## GaSb (zinc blende): volume per atom against share of Ga replaced by In

The share of Ga replaced by In is sought at which GaSb (zinc blende) has a volume per atom of 32.15 Å³, with a tolerance of 0.30 Å³. Calculations with LDA in CP2K 2026.2 decide the question. Only the settings 0, 25, 50, 75 and 100 % can be computed.

The first run, at 100 %, gives 33.75 Å³. An extreme setting was used first and gave a value above the target. The search is thus confined to the settings on the opposite side, of which 75 % is taken next. It yields 32.21 Å³. The deviation from 32.15 Å³ is within the tolerance. The search is complete after two runs.